## Target mean nearest-neighbour distance for Hf2TaNbC4 (C2/m): search over biaxial strain in the (001) plane

For Hf2TaNbC4 (C2/m), the biaxial strain in the (001) plane giving a mean nearest-neighbour distance of 2.2572 Å within 0.0010 Å is located by calculations with PET-OMat-S in UPET. Runs can be performed at -1.5, -1, -0.5 and 0 %, and at no other setting.

Run 1 is made at 0 % and gives 2.2637 Å.

It is known that stretching a crystal usually moves its atoms apart. As the value was too high, the search moved to -0.5 %, and the result was 2.2575 Å.

This is within the tolerance, and the search was stopped after two runs.